The task is to find the biaxial strain in the (001) plane at which Ga2AsP (P-4m2) has a band gap of 2.08 eV, to within 0.03 eV. The calculations use PBE0@PBE in GPAW. The geometries used here come from earlier relaxations with PBE. The calculations can be set up for the following settings and no others: 0, +1, +2 and +3 %.

Starting at +2 % gives 1.91 eV. The result falls short of the target. A second run at +1 % is needed to see the trend, and it yields 2.09 eV. The value is close enough to the target, so the search ends after two runs. Between the runs, the value of 2.08 eV itself is reached at roughly +1.06 %.